Exercise: at which pressure does the lattice parameter a of Sr2ZrNbO6 (P4/mmm) reach 3.9950 Å, within 0.0040 Å? We answer this with PBEsol calculations in VASP 6.6.1. Consider only 0, 3, 6 and 12 GPa, since runs at any other setting are not possible here.

The run at 0 GPa returns 4.0738 Å. With the value too high, the next setting is chosen on the side indicated by the fact that pressure usually shortens the lattice parameters. This is 3 GPa, and the result is 4.0513 Å. The line through the two most recent results meets the target at roughly 10.5 GPa. Rounded to an available setting, this is 12 GPa, giving 3.9929 Å. The value is accepted. In total, three runs were made.